## Density of states near the Fermi level of crystals of space group P3m1: search for a set value

Question: which of the 12 crystals of space group P3m1 has a density of states near the Fermi level of 0.654 states/eV per atom, within 0.010 states/eV per atom? The density of states near the Fermi level is calculated with rVV10 in VASP, one candidate at a time.

For each candidate, the mean nearest-neighbour distance is already available from earlier calculations:

```
candidate   mean nearest-neighbour distance (Å)
TiSi3SnC3                                  2.04
AlGaSbN                                    2.14
Si3Ge2PbC2                                 2.19
InGe2SbTe5                                 3.02
AlBAs2                                     2.25
WSnS4                                      2.53
NbMoTeSe3                                  2.64
HfSi3Ge2C2                                 2.13
TaMoTe2S2                                  2.59
ReWTe2Se2                                  2.64
TiSnTe4                                    2.92
ZrNb2VN4                                   2.20
```

In earlier results for crystals of space group P3m1, the density of states near the Fermi level is mostly higher where the mean nearest-neighbour distance is larger. This is used to select among the candidates.

For HfSi3Ge2C2, the first candidate, the density of states near the Fermi level is 0.319 states/eV per atom. Below the target, so the choice moves to a larger mean nearest-neighbour distance. TiSnTe4 (2.92 Å) gives 0.649 states/eV per atom. This crystal is the one sought, and the search ends.